I wanted the biaxial strain in the (100) plane at which Mg2Al3GaO8 (C2/m) has a mean nearest-neighbour distance of 1.8547 Å, to within 0.0007 Å. To find it, I ran MACE-MPA-0 in MACE 0.3.16. I have -2.4, -1.6, -0.8 and 0 % to choose from when setting up runs, and nothing in between.

I started at 0 %, which gives 1.8676 Å. The result so far is too high. Since stretching a crystal usually moves its atoms apart, I moved to -0.8 %, which gives 1.8630 Å.

From a linear estimate over the last two runs, the target should be near -2.24 %. The nearest setting I can use is -2.4 %: 1.8543 Å. This meets the target of 1.8547 Å within the tolerance, and I stopped after three runs.